Calculations with PBEsol in GPAW with local orbitals are made for one candidate at a time, to find which of 11 single layers has an effective electron mass of 0.23 mₑ within 0.02 mₑ. Structures relaxed previously with r2SCAN were used for these calculations. Earlier calculations give the following values of the band gap for the candidates.

| candidate | band gap (eV) |
|---|---|
| BiAs3Te3Se3 | 0.488 |
| Bi2Te3 | 1.039 |
| Bi2Se3 | 1.104 |
| InBi2SbTe6 | 0.642 |
| ScGeBiS4 | 1.216 |
| Mg2IBr3 | 3.487 |
| Bi2S3 | 1.449 |
| Mg2Br3Cl | 3.533 |
| ScGeBiSe4 | 1.006 |
| BiSb3Te3Se3 | 0.534 |
| Sc3BiTe3Se3 | 1.095 |

The choice is guided by earlier results for single layers, in which those with a larger band gap mostly have a larger effective electron mass. For Mg2IBr3, taken first, the effective electron mass is found to be 0.37 mₑ. Since the target has been exceeded, Bi2S3 is chosen for its smaller band gap of 1.449 eV, and it gives 0.23 mₑ. The target value of 0.23 mₑ is reached with this crystal, after two runs in total.